What share of Sc replaced by In brings the density of Sc3AlN4 (Pmmm) to 4.717 g/cm³? We accept anything within 0.200 g/cm³ and find it with PBEsol calculations in SIESTA. The list of possible settings is short: 0, 33.3, 66.7 and 100 %. Nothing outside that list can be run.

A first run at 100 % gives 7.484 g/cm³. Starting at the edge of the available settings gave a value above what we want. Nothing lies past that edge, so the search can only continue inward, with 33.3 %. That run gives 5.442 g/cm³. If we draw a straight line through the last two points, it hits the target near 10 %. So we run at 0 %, the closest available setting, and get 4.279 g/cm³. So the search ends without a setting that works. The results for 0 % and 33.3 % sit on either side of 4.717 g/cm³, and each is outside the tolerance. Of the two, 0 % comes closest, with 4.279 g/cm³. Drawing a straight line between them, we would reach the target at roughly 13 %.